The target is a volume per atom of 33.14 Å³ for GaInSb2 (R3m), with a tolerance of 0.03 Å³, and the setting to be varied is the strain along [11-20] under uniaxial stress. The calculations are done with PET-OMat-S in UPET. For this question, the available settings are -2, -1, 0, +1 and +2 %. Runs at any setting in between cannot be made.

The first calculation, at 0 %, gives 33.31 Å³.

So far the value is too high. Since stretching a crystal usually gives it more volume, the next setting should lie on the side that corrects this, and -1 % was chosen. It gave 33.16 Å³.

This is within the tolerance, and the search ends here after two runs.